The basal-plane lattice thermal conductivity at 300 K of InAgO2 (R-3m) should come to 12.51 W/(m K) (tolerance 0.20 W/(m K)). The biaxial strain in the (0001) plane is varied, and each setting is calculated with PBEsol in VASP. We can set up runs at 0, +1.2, +2.4 and +3.6 % and at no other setting.

First run at 0 %: 16.46 W/(m K).

First run used the outermost setting, and the value was too high. That leaves settings on one side only. Next: +2.4 %, which gives 13.83 W/(m K).

Drawing a straight line through the two latest results points to roughly +3.6 %. At +3.6 %, the nearest setting, the value is 12.40 W/(m K).

Close enough to 12.51 W/(m K). Stopped after three runs.